# Screening crystals of four elements by band gap

We look for a band gap of 0.7 eV, to within 0.1 eV, among 9 crystals of four elements, calculating the candidates one by one with PBE in GPAW with local orbitals. The geometries were not relaxed in this step, but earlier with PBEsol.

For every candidate we already know the mean atomic mass, given in the following table.

```
candidate,structure,mean atomic mass (u)
TaCu3Se2S2,Cmm2,74.2
LiInSn2O6,Pmm2,45.5
ScAlIn2As4,P3m1,75.2
Si8Ge2SnC,P1,41.7
NaLiN2O6,R-3,15.4
Li4GaAu2P,R3m,65.3
AlInBiP,Pmm2,95.4
TiSnSe4O12,P-1,37.5
CaZnCd2F8,Immm,40.2
```

For crystals of four elements, earlier results suggest that the band gap is mostly smaller where the mean atomic mass is higher. We let this guide the search. AlInBiP goes first, with a band gap of 0.0 eV. Since this falls short, the next candidate should have a lower mean atomic mass. We take ScAlIn2As4, with 75.2 u, and get 0.6 eV. This crystal meets the target of 0.7 eV within the tolerance, which ends the search after two runs.